The aim is to find, among 11 crystals of space group Amm2 that contain oxygen, one with a band gap of 2.439 eV, within 0.100 eV. Candidates are calculated one by one with PBE in VASP.

Below is the formation energy for each candidate, as found in earlier calculations.

```
candidate,formation energy (eV/atom)
K4Bi2O5,-1.2838
Mg2ZnCdO4,-1.8968
Zr2HfTiO8,-3.2945
SrCaHf2O6,-3.3357
ZrGeS3O,-1.0005
KScZr2O6,-3.0563
Mg3Zn5O8,-1.8787
TaPb2BiO6,-1.7089
KScTi2O6,-2.9010
SrSc4PbO8,-3.0402
KScHf2O6,-3.1369
```

In earlier results for crystals of space group Amm2 that contain oxygen, formation energy and band gap mostly move in opposite directions. A candidate with a higher formation energy is therefore expected to have a smaller band gap. KScZr2O6 comes first. Its band gap is 3.392 eV. The result exceeds the target, so a crystal with a higher formation energy follows. KScTi2O6, with −2.9010 eV/atom, gives 2.503 eV. A match. Search finished after two runs.